The aim here is to find the biaxial strain in the (0001) plane for which W2SeS3 (P3m1) has a density of 8.28 g/cm³, within 0.01 g/cm³, using PBE+D3(BJ) calculations in the unnamed code. Runs are limited to -1, -0.5, 0, +0.5 and +1 %, and no intermediate settings are available.

Starting at 0 %, we obtain 8.35 g/cm³. So far the value is too high. It is known that stretching a crystal usually lowers its density. The search therefore moves to +0.5 %, which gives 8.28 g/cm³. The target value is thus reached within the tolerance, and the search ends at this point.